**Finding the pressure at which TaSbO5 (Cmmm) has a given lattice parameter c**

The task is to find the pressure at which TaSbO5 (Cmmm) has a lattice parameter c of 7.4442 Å. A deviation of 0.0030 Å is allowed. Each run is a calculation with PET-OMAD-S, done in UPET. A calculation is possible at 0, 5, 10 and 20 GPa, but at no other setting.

First, a run at 0 GPa. This gives 7.4825 Å.

We have a value that is too high. It is known that pressure usually shortens the lattice parameters. This points to 5 GPa as the next setting. That run gives 7.4521 Å.

The last step went the right way, but not far enough. So the next run is at 10 GPa, further on. It gives 7.4455 Å.

That is within the tolerance, and no further run is needed.